Which of 11 crystals of space group Pnma has a minimum direct gap of 5.47 eV, within 0.20 eV? To answer this, we run HSE06 calculations in VASP, one candidate at a time. The crystal structures come from an earlier relaxation with r2SCAN. The table below lists the known mean atomic mass of each candidate.

```
candidate  mean atomic mass (u)
Cs2O                       93.9
BaZrS3                     64.9
NaScSe2O6                  32.2
MgSnO3                     38.2
SrGaBO4                    33.2
CaTiO3                     27.2
TlPbCl3                   103.6
Bi2Se3                    131.0
Ca2Pb                      95.8
SrSnO3                     50.9
BaZrTe3                   122.3
```

To choose the next candidate, I rely on earlier results for crystals of space group Pnma: those with a higher mean atomic mass mostly have a smaller minimum direct gap.

The search opens with Bi2Se3, which gives 1.60 eV.

With the result below the target, we turn to a lower mean atomic mass. The candidate SrSnO3 has a mean atomic mass of 50.9 u and gives 3.48 eV.

Because the result is too low, we move to a lower mean atomic mass and choose NaScSe2O6 (32.2 u). Its result is 5.41 eV.

The result falls within the tolerance, so this is the crystal the search is after.